## Going through crystals of space group P4_2/mnm to match a formation energy

Which of 11 crystals of space group P4_2/mnm has a formation energy of -0.14 eV/atom, within 0.03 eV/atom? To find out, we run PET-OMat-S calculations in UPET, one candidate per run.

We can write down the mean nearest-neighbour distance for each candidate, since earlier calculations already give it:

```
candidate	mean nearest-neighbour distance (Å)
In3Fe	2.63
ZrNi4As2	2.42
Nb2NiSe6	2.44
Tl3Fe	2.76
HfNi4P2	2.31
Ga3Co	2.38
Ga3Ir	2.48
CoSn3	2.65
AlP	2.37
Al3Ru	2.45
Ga3Re	2.52
```

Here is what guides the choice: among crystals of space group P4_2/mnm, a larger mean nearest-neighbour distance mostly goes with a higher formation energy, going by earlier results.

Starting with In3Fe, we get a formation energy of 0.04 eV/atom.

The result exceeds the target, and the search turns to a smaller mean nearest-neighbour distance. The choice is Ga3Re, at 2.52 Å, which yields -0.09 eV/atom.

Drawing a straight line through these two points, the target falls near a mean nearest-neighbour distance of 2.48 Å. Closest among the remaining crystals is Ga3Ir (2.48 Å), which gives -0.36 eV/atom.

So this is where the search ends up after three runs. From the results so far and the rule we used to steer it, the crystal we want should have a mean nearest-neighbour distance between 2.48 Å and 2.52 Å, with -0.14 eV/atom as the goal. None of the candidates we haven't tried yet falls inside that range. The closest result was for Ga3Re, at -0.09 eV/atom.